## TiGeO4 (Cmmm): finding the biaxial strain in the (100) plane that gives the wanted minimum direct gap

The task: find the biaxial strain in the (100) plane at which TiGeO4 (Cmmm) has a minimum direct gap of 2.849 eV, within 0.020 eV. We use G0W0@PBEsol in VASP 6.6.1 for each run. Before these calculations, the structures had been relaxed with PBE. The calculations can be done at -2, -1, 0, +1 and +2 %. No other settings are available.

First run: at 0 %, we get 2.809 eV. Too low. We do not yet know which way the setting should move. A second run at +1 % gives 2.713 eV. The value moved away from the target. We turn around and try -1 %. It gives 2.898 eV. The settings -1 % and 0 % are neighbours, and the target of 2.849 eV lies between their results. Neither result is within the tolerance, though. The closest is 0 %, with 2.809 eV. A straight line between the two results reaches the target at about -0.4 %.

All the runs above are gathered in the next table. The order is the order in which they were run.

| strain (%) | minimum direct gap (eV) |
|---|---|
| 0 | 2.809 |
| 1 | 2.713 |
| -1 | 2.898 |